**Target maximum zone-centre phonon frequency without LO shift for NbAu2 (P6/mmm): search over pressure**

For NbAu2 (P6/mmm), the pressure giving a maximum zone-centre phonon frequency without LO shift of 179 cm⁻¹ within 1 cm⁻¹ is located by calculations with r2SCAN in GPAW 26.7.0. Calculations are available only at the following settings: 0, 4, 8 and 12 GPa.

Starting at 0 GPa, the calculation returns 172 cm⁻¹. The first run used the extreme setting at one end of the available range, and its value was already too low. Only settings on one side of it could therefore raise the value, and the next run used 4 GPa, which gave 179 cm⁻¹. The deviation from the target is within the tolerance. The search therefore ends.